### Adjustment of share of Zn replaced by Hg to obtain a given lattice parameter c in ZnTe (P6_422)

The aim is to find the share of Zn replaced by Hg for which ZnTe (P6_422) has a lattice parameter c of 9.587 Å, to within 0.030 Å. Calculations with PBEsol, carried out in the unnamed code, serve this purpose. Results can be obtained at 0, 33.3, 66.7, 83.3 and 100 %, and at no other settings.

At 33.3 %, the first run produces a value of 9.769 Å. The value exceeds the target, but one run gives no indication of the direction to take. A second run at 83.3 % gives 10.053 Å. A straight line fitted to the last two values meets the target at approximately 1 %. The run at 0 %, the setting closest to this estimate, returns 9.570 Å. The value falls within the accepted tolerance, which brings the search to an end after three runs.